**Selecting among crystals of space group I4mm that contain carbon a crystal with a chosen c-axis Drude plasma energy**

In this example we ask which of 9 crystals of space group I4mm that contain carbon has a c-axis Drude plasma energy of 4.14 eV, within 0.05 eV. The c-axis Drude plasma energy is calculated for one candidate at a time, using PBE in VASP.

We start from earlier calculations, which provide the volume per atom of each candidate. The following table summarizes them.

| candidate | volume per atom (Å³) |
|---|---|
| TiTaWC3 | 10.7 |
| HfTi2CN2 | 10.6 |
| HfNb2CN2 | 11.3 |
| Zr2NbCN2 | 12.0 |
| Hf2TiC2N | 11.6 |
| TiNb2CN2 | 10.6 |
| HfTaWC3 | 11.3 |
| Zr2HfCN2 | 12.3 |
| Hf2NbC2N | 11.8 |

To choose among the candidates, we can draw on earlier results for crystals of space group I4mm that contain carbon. In these, crystals with a larger volume per atom mostly have a higher c-axis Drude plasma energy.

1. A first calculation is made for HfTi2CN2. The result is 3.53 eV.
2. The result falls short of the target. Following the rule of thumb, we move to a larger volume per atom and calculate HfTaWC3, whose volume per atom is 11.3 Å³. The result is 4.13 eV.

This is the crystal we were looking for, and the search ends here after two runs.